Search among 13 crystals that contain tantalum for a density of states near the Fermi level of 0.12 states/eV per atom, within 0.02 states/eV per atom. Method: revPBE in FLEUR MaX-R8.1, one candidate per run. Before these calculations, all structures had been relaxed with PBE. Candidates and their known mean atomic mass:

\begin{tabular}{lrr}
\hline
candidate & structure & mean atomic mass (u) \\
\hline
Ba2TaRuO6 & P4/mmm & 65.3 \\
TiTaCN & P4/mmm & 63.7 \\
TaCo2Cu & P4/mmm & 90.6 \\
TaV4CN4 & P3m1 & 45.3 \\
TaCoRhIr & Pmmm & 133.8 \\
Ta3MoC4 & Pm-3m & 85.9 \\
TaSi & Cmmm & 104.5 \\
ScTaB4 & Pmmm & 44.9 \\
HfTaN2 & P-6m2 & 96.9 \\
Ta3Si & Pm-3n & 142.7 \\
TaNb2C3 & P-3m1 & 67.1 \\
TiTaCo2 & P4/mmm & 86.7 \\
TaSiC2 & P6\_3mc & 58.3 \\
\hline
\end{tabular}

Earlier results for crystals that contain tantalum show that those with a higher mean atomic mass mostly have a higher density of states near the Fermi level. This guides the choice of candidates.

The search begins with HfTaN2, which gives 0.33 states/eV per atom. Above target. Ba2TaRuO6, whose mean atomic mass is lower at 65.3 u, gives 0.28 states/eV per atom. A candidate with a lower mean atomic mass should bring the value down. The next one is TaV4CN4, whose mean atomic mass is 45.3 u, and it gives 0.43 states/eV per atom. TaV4CN4 moves the value away from the target. The rule of thumb fails here, and mean atomic mass is not the only factor. The search continues. A candidate with a lower mean atomic mass should bring the value down. The next one is ScTaB4, whose mean atomic mass is 44.9 u, and it gives 0.11 states/eV per atom. This is the crystal that was sought. The search ends.